The question is which strain along [111] under uniaxial stress gives HfTiPb2O6 (Fm-3m) a minimum direct gap of 2.370 eV, within 0.005 eV. It is answered by calculations with PBEsol, carried out in Quantum ESPRESSO. Calculations are available only at the following settings: 0, +1.5, +3 and +4.5 %.

Starting at +3 %, the result is 2.430 eV.

Too high so far. To find out which way to move, a second run is made at +4.5 %, and it yields 2.370 eV.

As this falls within the tolerance, the search is complete.